### Finding the biaxial strain in the (010) plane that gives AlInO3 (Imma) a chosen density

Using CHGNet 0.3.0+D3(BJ) in the chgnet package, we look for the biaxial strain in the (010) plane at which AlInO3 (Imma) reaches a density of 6.224 g/cm³, allowing a deviation of 0.010 g/cm³. Runs exist for -2, -1, 0, +1 and +2 % and for no other settings, so the question has to be answered on this grid.

The first run, at −2 %, gives 6.363 g/cm³.

Our current result is too high. We know from physics that stretching a crystal usually lowers its density. This points to 0 % as the next setting, and the calculation gives 6.226 g/cm³. This result is close enough to the target of 6.224 g/cm³, and the search stops after two runs.